# Looking through crystals of space group P-3m1 for the required maximum atomic spin moment

I have 9 crystals of space group P-3m1 to choose from, and I want one with a maximum atomic spin moment of 1.765 μB within 0.060 μB. I compute the maximum atomic spin moment for one candidate at a time, with PBE in the unnamed plane-wave code.

Here are the known values of the mean nearest-neighbour distance for the candidates, taken from earlier calculations.

\begin{tabular}{lr}
\hline
candidate & mean nearest-neighbour distance (Å) \\
\hline
AlCo3 & 2.474 \\
ZrCrN2 & 2.174 \\
Mn3In2Co6Sb & 2.560 \\
Co2Pd & 2.497 \\
Mn3Ga2Co6Sb & 2.469 \\
Mn3Al2Co6Sb & 2.460 \\
BaCu2GeO4 & 1.931 \\
MnCrP2 & 2.315 \\
VMnP2 & 2.342 \\
\hline
\end{tabular}

Earlier results for crystals of space group P-3m1 indicate that the maximum atomic spin moment tends to be larger when the mean nearest-neighbour distance is larger, so I chose candidates with this in mind.

I started with Mn3In2Co6Sb. Its maximum atomic spin moment comes out as 3.093 μB.

Since the result is too high, I moved to MnCrP2, whose mean nearest-neighbour distance is smaller at 2.315 Å. The result is 1.526 μB.

Drawing a straight line through the two latest results suggests a mean nearest-neighbour distance of roughly 2.352 Å. The closest remaining crystal is VMnP2, at 2.342 Å, which yields 1.742 μB.

This is the crystal I was looking for, so the search ends after three runs.